VAl3 (I4/mmm): steering its lattice parameter c with the pressure

Which pressure brings the lattice parameter c of VAl3 (I4/mmm) to 7.97 Å, give or take 0.01 Å? Runs with LDA in SIESTA settle it. The available runs cover 0, 3, 6 and 12 GPa and nothing in between.

We start at 0 GPa and obtain 8.17 Å. So far the result is too high, and pressure usually shortens the lattice parameters. That points the search toward 6 GPa, where the value becomes 8.06 Å. Treating the change between the last two runs as linear, we expect the target near 10.9 GPa. The run at 12 GPa, the nearest available, gives 7.97 Å. This lies close enough to the target to end the search.